## A survey of films that contain tungsten for a prescribed density of states near the Fermi level

The search covers 11 films that contain tungsten, of which one with a density of states near the Fermi level of 0.889 states/eV per atom, to within 0.020 states/eV per atom, is required. Each candidate is calculated individually with LDA in VASP.

Previous calculations supply the following values of the mean nearest-neighbour distance for the candidates.

```
candidate,crystal structure,film,mean nearest-neighbour distance (Å)
AgW2(001),Fmmm,6.9 Å,2.671
WSi2(001),I4/mmm,15.6 Å,2.555
WN(11-20),WC type,10.0 Å,2.125
NbW2CN2(11-20),P-6m2,4.3 Å,2.066
WMoGe2(10-10),–,"8 Å, Ge at the surface",2.493
WMo4(110),I4/m,14.8 Å,2.640
Ta2W3MoSi3(010),–,"9 Å, Mo at the surface",2.498
VCrW(001),–,"13 Å, Cr at the surface",2.403
W4P3C(100),–,"11 Å, C at the surface",2.322
WMoN2(100),Pnnm,9.8 Å,2.101
TiTaW2(010),Cmm2,9.0 Å,2.680
```

For films that contain tungsten, earlier results suggest that a larger mean nearest-neighbour distance usually accompanies a higher density of states near the Fermi level, and the candidates are chosen with this in mind.

For Ta2W3MoSi3(010), the first candidate, the calculation yields 0.818 states/eV per atom.

Being too low, this value points to a crystal with a larger mean nearest-neighbour distance. WSi2(001), with 2.555 Å, is calculated next and gives 0.366 states/eV per atom.

Contrary to the rule of thumb, the calculation for WSi2(001) moves the result away from the target, so factors other than the mean nearest-neighbour distance must play a part. The search continues. To raise the result, the search moves to a larger mean nearest-neighbour distance, selecting AgW2(001) (2.671 Å). The value obtained is 0.907 states/eV per atom.

This crystal is therefore the one sought, and the search ends.